Question: which of 10 crystals of space group Pm-3n has a formation energy of -0.375 eV/atom, within 0.020 eV/atom? The formation energy is calculated for one candidate at a time with LDA in GPAW 26.7.0. For each candidate, the volume per atom is already known from earlier calculations:

```
candidate  volume per atom (Å³)
MgO                       14.07
Nb3Pb                     18.16
PtMo3                     14.88
Nb3Sn                     17.68
V3Pt                      13.12
Nb3Hg                     17.45
Mo3Si                     14.06
Nb3Ge                     16.20
Ta3Sb                     17.53
Nb3Au                     16.94
```

Among crystals of space group Pm-3n, a larger volume per atom has mostly gone with a higher formation energy in earlier results, and the search uses this as a guide. Run 1: V3Pt, with -0.438 eV/atom. With the result too low, the search moves to Mo3Si, whose volume per atom is 14.06 Å³, a larger value. It yields -0.379 eV/atom. Target of -0.375 eV/atom met. This crystal is the one the search was after.